**Screening crystals that contain gallium by band gap**

Our aim is a crystal with a band gap of 3.00 eV, within 0.10 eV, among 14 crystals that contain gallium. We calculate candidates one after the other with PBE in VASP.

Earlier calculations give the volume per atom for each candidate, as the table lists.

```
candidate          volume per atom (Å³)
CsKGaAgF6 (F-43m)                  17.2
Mn3Ga (Fm-3m)                      11.9
ScGaSnO5 (P2/m)                    13.0
Al5GaN6 (R3)                       10.8
YGa6InN8 (P-42m)                   13.0
Al3Ga3WO12 (R3)                     9.9
Ga3InN4 (Pmc2_1)                   12.7
YGaInN3 (Imm2)                     12.6
Ga4Sb3As (I-42m)                   28.4
GaHg2 (P-62m)                      24.6
ScGaO3 (R-3)                       11.0
GaFe2Co (Heusler)                  12.0
Al2Ga2AsN3 (P3m1)                  13.8
Ga2In4Sb3As3 (Cm)                  30.8
```

Among crystals that contain gallium, a larger volume per atom mostly goes with a smaller band gap, according to earlier results. The search uses this to pick candidates.

The first candidate is YGaInN3, and its band gap comes out at 0.52 eV. To bring the value up, we take Al3Ga3WO12, a crystal with a smaller volume per atom of 9.9 Å³. The result is 2.98 eV. The result identifies this crystal as the one sought, which completes the search.